To find the pressure at which the minimum direct gap of Pb3AsPO8 (R3m) comes to 5.38 eV (within 0.01 eV), I did a series of PBE0@PBE calculations with GPAW 26.7.0. Before these calculations, I relaxed the structures with LDA. For the setting itself, the options are limited to 0, 2, 4 and 8 GPa.

The first run, at 2 GPa, gave 5.31 eV.

It came out too low. To find out which way to go, I ran 8 GPa as well and got 5.38 eV.

That was close enough, so the search ended after two runs.